**Finding the strain along [0001] under uniaxial stress that gives AuSn (NiAs type) a target uniaxial stress**

Here the goal is a uniaxial stress of -0.90 GPa for AuSn (NiAs type), to within 0.20 GPa, by adjusting the strain along [0001] under uniaxial stress. I did the calculations with PET-OMAD-S in UPET. I can only run the calculations at -1.5, -0.75, +0.75 and +1.5 %, so the answer has to come from one of those settings.

At +1.5 % the first calculation gives 1.44 GPa.

The result so far is too high, and more stretching needs more tensile stress. That points to -0.75 %, and the run there gave -0.81 GPa.

That falls inside the tolerance, and the search took two runs in total.